Target: a band gap of 4.523 eV ± 0.007 eV for AlBN2 (P-4m2). Parameter varied: biaxial strain in the (001) plane. Method: HSE06@PBE, GPAW. The crystal structures had been relaxed beforehand with PBEsol. The available settings are limited to -1.5, -1, -0.5 and 0 %, and each run uses one of these.

At 0 % the first result is 4.439 eV. Since the result at the extreme setting was already too low, the search continues on the one remaining side with -0.5 %, which gives 4.484 eV.

The last two runs, joined by a straight line, place the target at about -0.93 %. At -1 %, the nearest setting available, the result is 4.527 eV. The value is within the tolerance, which ends the search after three runs.